Finding the biaxial strain in the (001) plane that gives B2AsN (P-4m2) a chosen density

At what biaxial strain in the (001) plane does the density of B2AsN (P-4m2) reach 4.804 g/cm³, to within 0.010 g/cm³? We answer this with calculations using r2SCAN in GPAW. The choice is restricted to -2, -1, 0, +1 and +2 %, since these are the only settings at which a run can be made.

The first run, at +2 %, gives 4.655 g/cm³. So far the value is too low. Physics gives a clear hint here: stretching a crystal usually lowers its density. Following that hint, we move to +1 % and obtain 4.726 g/cm³. A straight line through the last two runs reaches the target at about -0.1 %. The nearest setting available is 0 %, which gives 4.800 g/cm³. This meets the tolerance, and no further runs are needed.